# Tuning the strain normal to the plane of Mn3Co2Ni (P4/mmm) by biaxial strain in the (001) plane

This memo records a search for the biaxial strain in the (001) plane at which Mn3Co2Ni (P4/mmm) reaches a strain normal to the plane of 1.644 %, give or take 0.200 %. All runs use PET-OMat-S in UPET. The settings open to me are -1.6, -0.8, +0.8 and +1.6 %. Nothing in between can be run.

The first run, at +0.8 %, gives −0.828 %.

It is known that a crystal that is stretched in a plane usually gets thinner across it. The value I have is too low, so I stepped to −1.6 % on the appropriate side and obtained 1.750 %.

The result is within tolerance of the target, so no further runs are needed. Total: two runs.